### Search among crystals that contain magnesium for a crystal with a prescribed Young's modulus

The search concerned 13 crystals that contain magnesium. A Young's modulus of 55.8 GPa, with a tolerance of 7.0 GPa, was to be found, and the candidates were calculated one at a time at the rigid-ion Morse level with LAMMPS 22 Jul 2025. For each candidate, the volume per atom was determined in earlier calculations. These values are listed in the following table.

```
candidate,structure,volume per atom (Å³)
Mg4SiSnO8,C2/m,10.88
Mg2SnO4,spinel,11.60
Mg4SiGeO8,I-4,12.01
Sr3MgO4,P4/mmm,15.49
MgTiO3,cubic perovskite,11.07
MgCoGeO4,Imma,10.50
MgCoO2,Ama2,12.56
MgZnAl4O8,F-43m,9.36
Mg3ZnSiGeO8,P3m1,11.01
Mg2Zn5O7,R3m,11.78
MgZnO2,R3m,11.88
MgGe2O5,Cmcm,10.76
MgGeO3,R32,9.79
```

The selection is guided by earlier results for crystals that contain magnesium, in which a larger volume per atom mostly went with a lower Young's modulus. The first candidate was MgZnO2, for which a Young's modulus of 93.5 GPa was obtained. A result above the target was obtained, so MgCoO2 was selected, having a larger volume per atom of 12.56 Å³. The calculation gave 52.3 GPa. This crystal meets the tolerance and is recorded as the result of the search, which required two runs.